## Searching among crystals that contain nitrogen for a crystal with a given effective hole mass

I want to find, among 10 crystals that contain nitrogen, one with an effective hole mass of 0.21 mₑ within 0.03 mₑ. Each candidate is calculated separately with PBEsol in Quantum ESPRESSO 7.5. I start from the band gaps found in earlier calculations, listed here for each candidate.

| candidate | band gap (eV) |
|---|---|
| YScAl2N4 (C2) | 0.90 |
| Ga2InN3 (R3) | 0.81 |
| Y4ScInN6 (P-6m2) | 0.88 |
| Li3AlN2 (I4_1/amd) | 0.50 |
| Si3N4 (P6_3/m) | 4.17 |
| GaBN2 (P-4m2) | 3.01 |
| ScAlN2 (Pca2_1) | 1.27 |
| SiCN2 (Pmn2_1) | 1.36 |
| CrBeN2 (P6_3/mmc) | 0.50 |
| YScAl2N4 (P2/m) | 0.58 |

Among crystals that contain nitrogen, a larger band gap has mostly gone with a larger effective hole mass in earlier results, and this guides my choice.

First I calculate YScAl2N4 (P2/m): 0.46 mₑ.

The result is above the target. Next I try Li3AlN2, whose band gap is smaller (0.50 eV), and obtain 0.23 mₑ.

The result is within the tolerance, so this is the crystal I wanted.